### Tuning the density of Zn2Al3GaO8 (Cm) through the biaxial strain in the (001) plane

The task is to find the biaxial strain in the (001) plane at which Zn2Al3GaO8 (Cm) has a density of 4.648 g/cm³, to within 0.006 g/cm³, using calculations with PBE in VASP. Keep in mind that runs are available only at -1.5, -0.75, 0, +0.75 and +1.5 %, so the answer has to be one of these values.

Our first run is at 0 %, and it comes out at 4.678 g/cm³. Since the value is too high and stretching a crystal usually lowers its density, there is no need to test settings on the other side. The next run, at +0.75 %, produces 4.647 g/cm³. This lies within the tolerance of the target, so the search ends here. Interpolated between the runs, the setting for exactly 4.648 g/cm³ comes out at around +0.726 %.